Which of 13 crystals that contain bismuth has a maximum zone-centre phonon frequency without LO shift of 720 cm⁻¹, to within 20 cm⁻¹? The maximum zone-centre phonon frequency without LO shift is calculated for one candidate at a time, with MACE-MPA-0 in MACE. For each candidate the bulk modulus is known from earlier work, and the values are shown below.

```
candidate          bulk modulus (GPa)
VMn2BiO7 (Cm)                      93
Y4AlPd4Bi (P4/m)                   76
NiSnBi2O6 (R3)                    103
K2TaBiO6 (Fm-3m)                  121
Mn3Cr3Bi2 (P-6m2)                  60
GaNi2Bi (Pmn2_1)                   87
RuBiO3 (R3m)                      117
LaBi3O8 (Cm)                       80
CsBiO2 (R-3m)                      60
KSn2BiO6 (P4/mmm)                 142
InAg5BiO6 (P312)                   79
Na2VBiO6 (R3)                      84
CuBiO2 (Pnma)                      78
```

To guide the choice, we rely on earlier results for crystals that contain bismuth: where the bulk modulus is higher, the maximum zone-centre phonon frequency without LO shift is mostly higher as well.

We start with GaNi2Bi. Its maximum zone-centre phonon frequency without LO shift is calculated to be 217 cm⁻¹. Since the value is too low, we try KSn2BiO6, whose bulk modulus is higher at 142 GPa. The result is 719 cm⁻¹. KSn2BiO6 meets the target with 719 cm⁻¹, after two runs.